# Finding a crystal of the required lattice parameter b among crystals of space group Pnma that contain selenium

We are looking for a crystal with a lattice parameter b of 3.718 Å, give or take 0.010 Å, among 10 crystals of space group Pnma that contain selenium. Each candidate is calculated in turn with LDA, using CP2K 2026.2.

The mean atomic mass of every candidate is already known and is listed below.

| candidate | mean atomic mass (u) |
|---|---|
| In2Se3 | 93 |
| Bi2Se3 | 131 |
| ScSbSe3 | 81 |
| Sb2Se3 | 96 |
| InSe | 97 |
| CuPSe | 58 |
| BiSeBr | 123 |
| As2Se3 | 77 |
| SbAsSe3 | 87 |
| BiSbSe3 | 114 |

Earlier results for crystals of space group Pnma that contain selenium show that those with a higher mean atomic mass mostly have a larger lattice parameter b, which guides the choice here.

First up is BiSbSe3, which gives 4.031 Å. Since that is too high, CuPSe is run next for its lower mean atomic mass (58 u). It gives 3.719 Å. This crystal is the one sought, and the search ends.